Looking for the share of Cd replaced by Zn that gives CdO (rock salt) a mean nearest-neighbour distance of 2.282 Å (within 0.010 Å). Using MACE-MPA-0 in MACE 0.3.16. Settings are limited to 0, 25, 50, 75 and 100 %. Other values cannot be run.

At 0 % the value is 2.387 Å. The first run used the setting at one end of the range. Its value was too high. Only settings on one side are left, so 50 % is next. It gives 2.288 Å. The result is within the tolerance. The search is finished after two runs.